## Search over strain along [100] under uniaxial stress for a set volume per atom of Ga2InSb2P (Imm2)

The question is which strain along [100] under uniaxial stress brings the volume per atom of Ga2InSb2P (Imm2) to 29.15 Å³, within 0.03 Å³. Calculations with PBE in CP2K answer it. The set of possible settings is limited to 0, +0.8, +1.6 and +2.4 %.

The search starts at 0 %. The result is 28.98 Å³.

So far the result is too low. Since stretching a crystal usually gives it more volume, the next setting is +1.6 %. It gave 29.23 Å³.

A straight line through the last two results points to roughly +1.09 %. The next run uses +0.8 %, the nearest setting. It yields 29.10 Å³.

The results for +0.8 % and +1.6 % straddle 29.15 Å³. These settings are neighbours. Neither result is close enough. +0.8 % gives the nearest value, 29.10 Å³. A straight line between the two results meets the target near +1.11 %.